Among 15 crystals that contain magnesium, we want one with a band gap of 1.98 eV, give or take 0.20 eV. The calculations use PBEsol+U in VASP and treat one candidate per run. All structures were first relaxed with PBE and then used as they were. The following table gives the known mean atomic mass of each candidate.

```
candidate     structure  mean atomic mass (u)
K2MgF4           I4/mmm                 25.50
MgCd2GeO4          P3m1                 48.22
MgZnO2           P4/mmm                 30.42
MgCdCo4O8         F-43m                 35.75
MgZnF4          P-42_1m                 27.61
Mg2Zn3Te3Se2        R3m                 78.55
MgCoF4             Cmmm                 26.54
MgCd2CoO4          P3m1                 46.51
MgZn3O4            R-3m                 35.56
MgZn4CdO6            Cm                 41.19
Mg2HfTiO6        P4/mmm                 37.10
MgTiO3              R-3                 24.03
MgCd2SnO4          P3m1                 53.98
Mg2HfSnO6            R3                 44.18
MgZn2Cd3O6           Cm                 49.02
```

Earlier results for crystals that contain magnesium show that those with a higher mean atomic mass mostly have a smaller band gap. This guides which candidate to try next. The first candidate is Mg2HfTiO6, and its band gap comes out as 0.53 eV. The target lies above this result, so the search continues with MgCoF4, which has a lower mean atomic mass of 26.54 u. It yields 3.61 eV. From a straight line through the last two points, the target should lie near a mean atomic mass of 32.13 u. Among the remaining candidates, MgZnO2 (30.42 u) is closest, and it yields 2.23 eV. The target lies below this result, so the search continues with MgZn3O4, which has a higher mean atomic mass of 35.56 u. It yields 1.84 eV. This is the crystal the search was looking for.